A value of the biaxial strain in the (0001) plane is sought for which CaCN2 (R-3m) has an elastic constant C12 of 33.0 GPa, within 0.4 GPa. The elastic constant C12 is calculated with PBEsol using Quantum ESPRESSO. Calculations are available only at the settings -0.8, 0, +0.8 and +1.6 %.

The first run, at 0 %, gives 38.4 GPa. The value is above the target, and the direction of change is not yet known, so +1.6 % is tried next. It gives 32.8 GPa. The tolerance is met, and no further runs are needed. In all, two runs were made.